Among 11 crystals that contain calcium, which one reaches a formation energy of -0.65 eV/atom, within 0.08 eV/atom? We calculate the formation energy with r2SCAN in VASP 6.6.1, candidate by candidate.

For each candidate, earlier calculations provide the mean nearest-neighbour distance. These values are collected below.

\begin{tabular}{lr}
\hline
candidate & mean nearest-neighbour distance (Å) \\
\hline
Ba3Ca (P6\_3/mmc) & 4.33 \\
CaWPb2O6 (I4/m) & 2.10 \\
CaZrNi2Sb2 (R3m) & 2.60 \\
CaH2 (Pnma) & 2.29 \\
SrCaPd8Sn4 (I422) & 2.77 \\
CaMg2CdO4 (Cm) & 2.02 \\
CaSn2PbO6 (Fm-3m) & 2.19 \\
Ba2CaTi3O9 (P-3m1) & 2.14 \\
Ca2SO (P4/mmm) & 2.67 \\
CaCdC2O6 (R-3) & 1.50 \\
CaZn2O3 (I4/mmm) & 2.08 \\
\hline
\end{tabular}

The trend holds within crystals that contain calcium. Earlier results link a larger mean nearest-neighbour distance to a higher formation energy in most cases. So the mean nearest-neighbour distance guides the choice.

The search begins with CaZn2O3, which gives -2.05 eV/atom. The result is too low. SrCaPd8Sn4 has a larger mean nearest-neighbour distance, namely 2.77 Å. It comes out at -0.68 eV/atom. That crystal meets the target of -0.65 eV/atom. The search ends after two runs.